Among 11 crystals of space group P-6m2, which one has a maximum zone-centre phonon frequency without LO shift of 190.88 cm⁻¹ to within 20.00 cm⁻¹? We calculate the maximum zone-centre phonon frequency without LO shift with PBEsol in the unnamed plane-wave code, taking one candidate at a time.

As a starting point, earlier calculations supply the bulk modulus of each candidate, summarised below.

```
candidate  bulk modulus (GPa)
WMo2C3                  384.8
Ga2AgAuO4               164.5
SrMgSi                   38.5
ZrTaCu2                 137.7
In2Ni3Pd                135.3
Ta2MoN3                 364.0
Cu3Pd3Sn2               151.8
Mo2GeC                  262.7
Cu3Ag3Sn2               111.5
TaRuWC                  304.2
ZrNi6Si4                205.9
```

The search is guided by a trend seen in earlier results for crystals of space group P-6m2, namely that those with a higher bulk modulus mostly also have a higher maximum zone-centre phonon frequency without LO shift.

The first candidate is Ta2MoN3. Its maximum zone-centre phonon frequency without LO shift is 601.16 cm⁻¹.

The result lies above the target, and we therefore turn to a crystal with a lower bulk modulus: Cu3Pd3Sn2, whose bulk modulus is 151.8 GPa. It gives 221.88 cm⁻¹.

If the value changed linearly with the bulk modulus, the target would lie at about 134.5 GPa. Of the candidates still open, In2Ni3Pd (135.3 GPa) is the closest, and it gives 286.14 cm⁻¹.

Here the rule of thumb fails, since In2Ni3Pd lies further from the target than before. Other factors besides the bulk modulus play a part, and the search continues. We are above the target, so a crystal with a lower bulk modulus comes next. For Cu3Ag3Sn2, with 111.5 GPa, the value is 193.01 cm⁻¹.

This is close enough to the target of 190.88 cm⁻¹, so this is the crystal we set out to find.